# Screening crystals that contain tungsten for a target formation energy

We screen 13 crystals that contain tungsten for a formation energy of -0.8390 eV/atom, within 0.0200 eV/atom, calculating one candidate after another with PET-MAD-S 1.6+D3(BJ) in UPET.

The mean nearest-neighbour distance of each candidate is known from earlier calculations:

| candidate | mean nearest-neighbour distance (Å) |
|---|---|
| WMo2S6 (Cm) | 2.4025 |
| WMoS4 (Pmma) | 2.4032 |
| W4SeS7 (R3m) | 2.4157 |
| W3Se2S4 (Cm) | 2.4299 |
| W2TeSe3 (Imm2) | 2.5590 |
| W2Mo2Se3S5 (Cm) | 2.4301 |
| W2MoSiGe5 (C2) | 2.5958 |
| WSeS (P-3m1) | 2.4499 |
| W4TeS7 (Cm) | 2.4292 |
| Cu2WSe2S2 (Fmm2) | 2.2854 |
| WSe2 (P6_3/mmc) | 2.5287 |
| WMoSe4 (P-6m2) | 2.5267 |
| WSeS (P6_3mc) | 2.4496 |

In crystals that contain tungsten, earlier results link a larger mean nearest-neighbour distance mostly to a higher formation energy. This trend guides which candidate comes next.

We start with WMoS4, which gives -1.0416 eV/atom. Too low, so we move to a larger mean nearest-neighbour distance: WSeS (P-3m1), with 2.4499 Å, gives -0.8119 eV/atom. Linear estimation from the last two results suggests a mean nearest-neighbour distance near 2.4444 Å. Among the remaining crystals, WSeS (P6_3mc) with 2.4496 Å is closest and gives -0.8128 eV/atom. To lower the result, W2Mo2Se3S5 is chosen for its smaller mean nearest-neighbour distance of 2.4301 Å. It gives -0.9124 eV/atom. Search outcome: none found. The rule guiding the search, together with the values obtained so far, points to a mean nearest-neighbour distance from 2.4301 Å to 2.4496 Å. None of the remaining candidates lies in this interval. The nearest value, -0.8128 eV/atom, was obtained for WSeS (P6_3mc).